## Setting the basal-plane thermal expansion coefficient at 300 K of SnO2 (rutile) by varying the pressure

Our question concerns SnO2 (rutile): which pressure yields a basal-plane thermal expansion coefficient at 300 K of 2.3 ×10⁻⁶/K within 0.1 ×10⁻⁶/K? We proceed by running PBEsol calculations in VASP 6.6.1. Since calculations could be done at 0, 1.5, 3 and 6 GPa only, the question must be answered among these values.

A first calculation at 0 GPa yields 3.2 ×10⁻⁶/K. The first run used a setting at the end of the available range, and its result was too high. Only settings on one side therefore remain, and the next to try is 1.5 GPa, which gives 2.7 ×10⁻⁶/K.

A straight line through the last two runs reaches the target at about 2.7 GPa. The nearest available setting is 3 GPa, which gives 2.3 ×10⁻⁶/K. We have thus reached 2.3 ×10⁻⁶/K within the tolerance, and the search finishes here.